The search covers 14 crystals that contain gallium, of which one with a density of 6.3 g/cm³, to within 0.2 g/cm³, is required. Each candidate is calculated individually with PBEsol in VASP 6.6.1. The table below gives the mean atomic mass of every candidate, which is known in advance.

```
candidate,structure,mean atomic mass (u)
Ga2BC2,I4/mmm,34.86
AlGaS3,R-3,38.58
GaAgTeSe,Cm,96.04
ZrGa2Cu,P4/nmm,73.55
GaSnPbH,P3m1,99.16
AlGa3InSb5,Pm,95.98
Ga5Sb4As,Cm,91.06
GaIn2BN4,P3m1,45.78
GaInP2,P-4m2,61.62
Cs4VGaCl12,R-3m,59.87
YScGa2N4,R-3m,41.17
Al6GaSbN8,Pm,29.09
Al3GaP4,Pmm2,34.32
GaSnTe2,P4/mmm,110.91
```

Among crystals that contain gallium, a higher mean atomic mass has in earlier results mostly gone together with a higher density. The search draws on this tendency. The first calculation, for ZrGa2Cu, gives a density of 7.6 g/cm³. Since the value exceeds the target, the next candidate should have a lower mean atomic mass. The choice falls on GaIn2BN4 (45.78 u), which gives 6.3 g/cm³. This identifies the crystal sought, and the search concludes after two runs.